The band gap of crystals that contain hydrogen and a search for a chosen value

We are looking for a crystal among 12 crystals that contain hydrogen whose band gap is 5.26 eV to within 0.30 eV. The band gap is calculated for one candidate after another, using PBE+D3(BJ) in VASP. Here are the candidates with their mean atomic mass, which is known in advance.

| candidate | mean atomic mass (u) |
|---|---|
| HCCl3 (Pnma) | 23.9 |
| H4CO (P2_12_12_1) | 5.3 |
| H18SO8 (P1) | 6.6 |
| RbZnH3 (cubic perovskite) | 30.8 |
| H5C2Cl (P1) | 8.1 |
| BH12C3N (R3m) | 4.3 |
| Sn8HSe8 (F-43m) | 93.1 |
| H3C2N (Cmc2_1) | 6.8 |
| H3OF (P1) | 7.6 |
| HClF2 (P6/mmm) | 18.6 |
| AsPH8C4S2O (P-1) | 14.2 |
| CsHS (I4/m) | 55.3 |

Among crystals that contain hydrogen, earlier results show that the band gap is mostly smaller when the mean atomic mass is higher. This guided which candidate we tried. Our first choice is AsPH8C4S2O, with a calculated band gap of 3.03 eV. That lies below the target, so we move to BH12C3N, which has a lower mean atomic mass of 4.3 u. The calculation gives 6.40 eV. A linear estimate from the last two results points to a mean atomic mass of roughly 7.6 u. Among the crystals not yet calculated, H3OF is nearest at 7.6 u, and we obtain 5.36 eV. We can stop here, since H3OF, at 5.36 eV, is close enough to 5.26 eV. The search took three runs.